Adjusting the biaxial strain in the (10-10) plane to reach a target mean nearest-neighbour distance in MoN (NiAs type)

The question was at which biaxial strain in the (10-10) plane the mean nearest-neighbour distance of MoN (NiAs type) comes to 2.197 Å, within 0.001 Å. I answered it by calculations with PBE in VASP 6.6.1. Please keep in mind that the runs are restricted to 0, +0.75, +1.5 and +2.25 %.

The first run, at 0 %, gave 2.179 Å. It is known that stretching a crystal usually moves its atoms apart. As the value was too low, the next run used +0.75 %, and the result was 2.185 Å. The last two runs, joined by a straight line, suggest about +2.25 %. At +2.25 %, the nearest setting available, the result was 2.197 Å. With this result the target is met within the tolerance, after three runs.